Screening crystals of space group R3m for a chosen mean nearest-neighbour distance

This search covers 11 crystals of space group R3m. The target is a mean nearest-neighbour distance of 2.907 Å, within 0.020 Å, and each candidate gets its own PBE+D3(BJ) run in VASP. For all candidates, the mean atomic mass is known in advance:

| candidate | mean atomic mass (u) |
|---|---|
| Mo2TeSeS2 | 77.1 |
| Ga2SbAs | 84.0 |
| InSb3Te3Se3 | 110.0 |
| B2SbAs | 54.6 |
| Bi2Te2S | 141.0 |
| In2Sb2Te3Se3 | 109.3 |
| Ga2SeS | 62.6 |
| In2IN | 92.6 |
| CdZnS2 | 60.5 |
| ScBi2SbS6 | 77.7 |
| Al2SbAs | 62.7 |

Earlier results show a trend for crystals of space group R3m. A higher mean atomic mass usually comes with a larger mean nearest-neighbour distance. We choose candidates with this in mind.

We calculate Mo2TeSeS2 first and get 2.481 Å. This is too low, so we pick a crystal with a higher mean atomic mass: InSb3Te3Se3, at 110.0 u. It gives 2.909 Å. That is the crystal we were after. The search ends.